Which of the crystals of three elements has the desired minimum direct gap?

The aim was to find, among 8 crystals of three elements, a crystal whose minimum direct gap is 3.60 eV to within 0.08 eV. Each candidate was calculated separately using PBEsol in SIESTA 5.4.2. The crystal structures had been relaxed with HSE06 before these calculations. For guidance, the table gives the known mean atomic mass of every candidate.

\begin{tabular}{lr}
\hline
candidate & mean atomic mass (u) \\
\hline
LiNbO3 (R3c) & 29.6 \\
YVO4 (I4\_1/amd) & 34.0 \\
HfCu2Se3 (C2/m) & 90.4 \\
Ba3SnO4 (Amm2) & 74.3 \\
Sc5GaN6 (C2/m) & 31.5 \\
Ag2SiSe3 (Cmc2\_1) & 80.1 \\
Hf3Si3N8 (C2) & 52.3 \\
RhSbS (P2\_13) & 85.6 \\
\hline
\end{tabular}

Earlier results for crystals of three elements show that those with a higher mean atomic mass mostly have a smaller minimum direct gap, and this is used to guide the choice of candidates. Starting with Ag2SiSe3, the result is 0.90 eV. Since the result is below the target, I chose a crystal with a lower mean atomic mass, namely LiNbO3 (29.6 u), which gave 3.57 eV. With this result, the crystal sought has been found, after two runs.